## Working out the biaxial strain in the (001) plane needed for a given minimum direct gap in GeO2 (rutile)

We used GPAW with HSE06@PBE to work out which biaxial strain in the (001) plane gave GeO2 (rutile) a minimum direct gap of 3.563 eV, allowing 0.020 eV either way. The structures we used had already been relaxed with PBEsol, a different method from the one used here. Only the settings -1.2, 0, +1.2 and +2.4 % are admissible for the calculations.

We opened with a run at +1.2 %. It returned 3.300 eV.

That was too low, and from one run we could not tell which way to move, so we ran a second one at +2.4 %. It gave 3.204 eV.

We drew a straight line through the last two points, which hit the target near -2.1 %. We ran at -1.2 %, the closest setting we had, and got 3.561 eV.

This result was close enough to the target of 3.563 eV, and the search ended after three runs.